### How to tune the transverse strain of TaSiGe (I4mm) through the strain along [110] under uniaxial stress

Here we search for the strain along [110] under uniaxial stress that gives TaSiGe (I4mm) a transverse strain of -0.108 %, to within 0.020 %. The calculations are done with PBE, using GPAW 26.7.0. The settings available to us are limited to -2, -1, +1 and +2 %, so the search has to stay within these values.

The search starts at +2 %, where the result is -0.207 %. Let us use what we know from physics. The current value is too low, and a crystal that is stretched in one direction usually shrinks across it. That points us toward +1 %, and the calculation gives -0.108 %. This is close enough to the target of -0.108 %, so the search ends after two runs.